**Target band gap among crystals that contain phosphorus**

Which of 12 crystals that contain phosphorus has a band gap of 0.39 eV, within 0.06 eV? Candidates are calculated one at a time with r2SCAN+D3(BJ) in GPAW. Before these calculations, each structure was relaxed with r2SCAN. Each candidate is listed with its known mean atomic mass:

| candidate | mean atomic mass (u) |
|---|---|
| Ga2In2SbAsP2 (Pm) | 78 |
| Ca3P2 (P-3m1) | 36 |
| Ga5As3P2 (Imm2) | 64 |
| GaInSbP (P4mm) | 84 |
| In6SbAs4P (P3m1) | 95 |
| B3AsP2 (Cm) | 28 |
| In4Sb2AsP (Pm) | 101 |
| GaIn2SbP2 (P3m1) | 81 |
| Cd3P2 (P-3m1) | 80 |
| Ga2In2SbAsP2 (Cm) | 78 |
| In3AsP2 (Cm) | 80 |
| Al6SbAs3P2 (P3m1) | 48 |

In earlier results on crystals that contain phosphorus, mean atomic masses and band gaps mostly move in opposite directions, a higher mean atomic mass going with a smaller band gap. The search relies on this.

Starting with In3AsP2, the result is 0.73 eV.

Too high. A candidate with a higher mean atomic mass is next, In6SbAs4P (95 u), which gives 0.00 eV.

Linear estimate: mean atomic mass of about 87 u. Nearest remaining candidate: GaInSbP (84 u), giving 0.00 eV.

Too low. A candidate with a lower mean atomic mass is next, GaIn2SbP2 (81 u), which gives 0.43 eV.

With this crystal the target 0.39 eV is met, and the search ends after four runs.